Which of the crystals with the half-Heusler structure reaches a chosen maximum zone-centre phonon frequency without LO shift

The task is to find, among 10 crystals with the half-Heusler structure, a crystal with a maximum zone-centre phonon frequency without LO shift of 301.7 cm⁻¹ within 6.0 cm⁻¹. We use PBEsol in GPAW 26.7.0 and treat the candidates one by one. The starting point is the mean nearest-neighbour distance of each candidate, which earlier calculations supply as follows.

```
candidate  mean nearest-neighbour distance (Å)
AlGaCo                                    2.43
TiCuPt                                    2.49
ZrPtGe                                    2.65
ZrNiGe                                    2.52
TiPtGe                                    2.56
AlCuIr                                    2.44
LuAuSn                                    2.84
CdCuSb                                    2.71
HfPtGe                                    2.65
VCoSi                                     2.33
```

The choice of the next candidate follows a trend seen in earlier results for crystals with the half-Heusler structure: a larger mean nearest-neighbour distance mostly comes with a lower maximum zone-centre phonon frequency without LO shift.

The search starts with LuAuSn. Its maximum zone-centre phonon frequency without LO shift is 143.9 cm⁻¹. This result is too low, so we turn to a crystal with a smaller mean nearest-neighbour distance: TiCuPt, whose mean nearest-neighbour distance is 2.49 Å. It gives 239.1 cm⁻¹. Since the result falls short of the target, the next candidate has a smaller mean nearest-neighbour distance. We take VCoSi (2.33 Å) and find 373.8 cm⁻¹. From a linear estimate through the last two points, the target requires a mean nearest-neighbour distance near 2.42 Å. The nearest remaining candidate is AlGaCo, at 2.43 Å, which gives 298.8 cm⁻¹. With this crystal the search reaches its goal. It takes four runs in all.